**Finding the share of Sb replaced by As that gives Al5InSb6 (Pm) the wanted mean nearest-neighbour distance**

At which share of Sb replaced by As does the mean nearest-neighbour distance of Al5InSb6 (Pm) reach 2.5139 Å, within 0.0090 Å? To answer this, we ran PET-MAD-S 1.6 calculations in UPET. The available runs cover 0, 16.7, 66.7, 83.3 and 100 %, and nothing in between or beyond.

At 83.3 %, the first result is 2.4950 Å. This is too low. A single run can't tell us which way to move, so the next run is at 100 %, giving 2.4663 Å. A straight line through the last two runs reaches the target at about 72 %. The nearest available setting is 66.7 %, which gives 2.5180 Å. This is close enough to the target of 2.5139 Å, and the search ends after three runs.